**Finding the strain along [0001] under uniaxial stress that gives GaN (wurtzite) a target volume per atom**

The aim of this search is to find the strain along [0001] under uniaxial stress at which the volume per atom of GaN (wurtzite) reaches 11.449 Å³, within 0.010 Å³. Each run is a PBE+rVV10L calculation in VASP 6.6.1. Only the settings -3, -2, -1 and 0 % can be computed.

Starting at 0 %, the calculation returns 11.651 Å³. A result that is too high can be corrected with a known relation, namely that stretching a crystal usually gives it more volume. Following it, the search continues at -1 %, which gives 11.580 Å³. A linear estimate from the last two results places the target near -2.8 %. The next run is therefore at -3 %, the closest setting available, and it gives 11.442 Å³. The search is complete after three runs, because this value is within the tolerance.